Task: among 14 crystals of three elements, find one whose minimum direct gap is 5.15 eV, within 0.20 eV. Candidates are computed one after another. We use HSE06 in VASP. All structures had been relaxed with PBEsol before this step.

For every candidate, the mean atomic mass is already known. It is listed below.

| candidate | structure | mean atomic mass (u) |
|---|---|---|
| LiBO2 | P2_1/c | 12.4 |
| Li8GeO6 | R-3 | 14.9 |
| Si4Ge5Sn | Cm | 59.4 |
| Li3VO4 | Pmn2_1 | 17.0 |
| Si3SnO8 | R3m | 27.6 |
| TiZnO3 | R-3 | 32.2 |
| SiPbC2 | P3m1 | 64.8 |
| LuCuS2 | P3m1 | 75.7 |
| RbTcO4 | I4_1/a | 41.1 |
| TiGeO4 | P2_1/c | 30.7 |
| In2TeS | Pmn2_1 | 97.3 |
| LiInCl2 | P4/mmm | 48.2 |
| ScInO3 | R32 | 41.6 |
| Ge3PbSe4 | Cm | 92.6 |

We limit the rule to crystals of three elements. For these, earlier results show that a higher mean atomic mass mostly means a smaller minimum direct gap. The next candidate is chosen accordingly. The first calculation is for Li3VO4. It yields 5.72 eV. The result lies above the target. So we move to a higher mean atomic mass. Si3SnO8, with 27.6 u, gives 5.03 eV. This crystal fits. The search is complete after two runs.